Among 12 crystals of space group P3m1, the goal is a density of 11.15 g/cm³, within 0.20 g/cm³. Candidates are calculated individually with LDA using SIESTA.

Each candidate's mean atomic mass is known beforehand and shown below.

\begin{tabular}{lr}
\hline
candidate & mean atomic mass (u) \\
\hline
MgHgSe2 & 95.71 \\
Al2Co5Cu & 51.52 \\
NbMoTeSe3 & 92.23 \\
Cd6TeSe5 & 99.74 \\
GaIn2SbN2 & 74.86 \\
Si5C & 25.41 \\
GeSeS & 61.22 \\
InCoAgPd3 & 100.15 \\
MgBeO2 & 16.33 \\
MgAg & 66.09 \\
GaB2SbP2 & 45.84 \\
NbVC & 51.95 \\
\hline
\end{tabular}

Among crystals of space group P3m1, the earlier results show a trend: a higher mean atomic mass mostly comes with a higher density. This tells us where to look.

Starting with NbMoTeSe3, the calculated density is 7.17 g/cm³. Too low, so the next choice is InCoAgPd3, whose mean atomic mass is higher at 100.15 u. The result is 11.27 g/cm³. That is within tolerance, so this crystal is the answer to the search.